**Screening crystals that contain niobium for a target density**

The density of 10 crystals that contain niobium is to be calculated with PBEsol in VASP 6.6.1, one candidate at a time, until one meets 9.967 g/cm³ within 0.300 g/cm³.

Each candidate's mean atomic mass, already known, appears in the table below.

```
candidate          mean atomic mass (u)
TaNbC (P3m1)                      95.29
NbSnC2 (R3m)                      58.91
NbMo5 (P4/mmm)                    95.44
Nb2CN (Amm2)                      52.96
TaNbV2Ni12 (Fmm2)                 67.50
Ta3Nb2C5 (Immm)                   78.87
Ta2NbW3C5 (P1)                    96.94
NbW4C5 (P-6m2)                    88.83
Nb4Ge3C (P-43m)                   75.19
TaNb2PO10 (P4mm)                  39.84
```

The choice of candidates was guided by earlier results for crystals that contain niobium, in which a higher mean atomic mass mostly came with a higher density.

For the first candidate, NbW4C5, the calculation gives 14.056 g/cm³. Since the result lies above the target, we turn to a crystal with a lower mean atomic mass, namely TaNbV2Ni12 (67.50 u), which yields 9.876 g/cm³. This is the crystal that was sought, and the search ends here.